Searching crystals that contain phosphorus for a target band gap

Among 10 crystals that contain phosphorus, we want the one whose band gap lies within 0.1 eV of 0.6 eV. We calculate the band gap for one candidate at a time with HSE03, using VASP. Before these calculations, all structures had been relaxed with r2SCAN.

The table below gives the known mean atomic mass of each candidate.

| candidate | structure | mean atomic mass (u) |
|---|---|---|
| In6As5P | P3m1 | 91.2 |
| Al2GaInSb2P2 | Cm | 68.0 |
| Ga2PN | Cm | 46.1 |
| TaP | WC type | 106.0 |
| Al2PN | Cm | 24.7 |
| CuPF4 | R-3m | 28.4 |
| NiP2 | Pa-3 | 40.2 |
| GaInSbP3 | P3m1 | 66.5 |
| Al2AsP | P-4m2 | 40.0 |
| In2PN | Cm | 68.7 |

For crystals that contain phosphorus, previous results indicate that the band gap mostly falls as the mean atomic mass rises: a higher mean atomic mass tends to mean a smaller band gap. The choice of candidate follows this trend.

We start with Al2AsP. It gives 1.8 eV. That is above the target, so the next candidate should have a higher mean atomic mass: In6As5P, whose mean atomic mass is 91.2 u. It gives 0.4 eV. Too low. We move to a crystal with a lower mean atomic mass, namely In2PN (68.7 u), which gives 0.0 eV. In2PN went the wrong way, contrary to the rule of thumb. Clearly the mean atomic mass does not decide everything here, and we carry on. To bring the value up toward the target, we try a lower mean atomic mass. Ga2PN, at 46.1 u, gives 0.6 eV. This crystal meets the target of 0.6 eV within the tolerance, so it is the one we were looking for, found after four runs.